Adjusting pressure to reach a target longitudinal speed of sound in NbP (I4_1md)

At which pressure does NbP (I4_1md) have a longitudinal speed of sound of 6.90 km/s, to within 0.03 km/s? Calculations with PET-OMAD-S in UPET are used to answer this. The available settings are 0, 3, 6 and 12 GPa, and runs at settings in between are not possible.

The search begins at 0 GPa, which gives 6.75 km/s. Too low at the extreme setting means the remaining settings are all on one side. The next run uses 3 GPa and returns 6.89 km/s. This lies within the tolerance, so the search ends here.